The strain along [0001] under uniaxial stress at which LaYAl2O6 (R32) reaches a target volume per atom

We look for the strain along [0001] under uniaxial stress at which the volume per atom of LaYAl2O6 (R32) reaches 10.77 Å³ within 0.01 Å³, and answer this with PBE calculations in Quantum ESPRESSO 7.5. Only the settings -1, -0.5, 0, +0.5 and +1 % are open to calculation.

The first run, at 0 %, gives 10.84 Å³. So far the result is too high, and stretching a crystal usually gives it more volume. The search therefore continues with −0.5 % and obtains 10.80 Å³. The last two runs, joined by a straight line, point to about −0.88 %. At −1 %, the nearest available setting, the result is 10.77 Å³. With this value inside the tolerance, no further run is needed.